This search covers 11 crystals of four elements. The target is a longitudinal speed of sound of 4.503 km/s, within 0.100 km/s, and each candidate gets its own MACE-MPA-0 run in MACE.

Earlier calculations provide the following values of mean nearest-neighbour distance for the candidates.

```
candidate    structure  mean nearest-neighbour distance (Å)
LaScB2O6           R-3                                 1.57
TiGe2SnO6          R3m                                 1.96
ZrTaSiGe          Pmmm                                 2.67
HfNbW2C4          Pmm2                                 2.20
FeCo3Ni3Pt       P-4m2                                 2.51
La10Sn6ICl       P-31m                                 3.27
MnFe4Ni3Pt2         Pm                                 2.54
Ti2Nb2VN5          R3m                                 2.11
LiCuPt2O6          R32                                 1.90
MgZr2ZnO6           R3                                 2.05
NaGa2AgSe4         I-4                                 2.53
```

We use a trend from earlier results for crystals of four elements: where the mean nearest-neighbour distance is larger, the longitudinal speed of sound is mostly lower.

The first candidate is LaScB2O6. Its longitudinal speed of sound comes out as 6.768 km/s. The value is above the target. We move to a larger mean nearest-neighbour distance and try HfNbW2C4 (2.20 Å), which gives 6.220 km/s. Since the result is too high, the next candidate has a larger mean nearest-neighbour distance: MnFe4Ni3Pt2, at 2.54 Å, giving 5.150 km/s. From the last two results, a straight line gives about 2.75 Å for the mean nearest-neighbour distance. We take ZrTaSiGe (2.67 Å) and get 5.009 km/s. A straight line through the last two results puts the target at a mean nearest-neighbour distance of about 3.14 Å. Of the remaining crystals, La10Sn6ICl comes nearest (3.27 Å). It gives 3.488 km/s. No crystal was found. The wanted mean nearest-neighbour distance should fall between 2.67 Å and 3.27 Å, going by the results and the rule behind the search. None of the remaining candidates falls there. ZrTaSiGe came closest, with 5.009 km/s. The target was 4.503 km/s.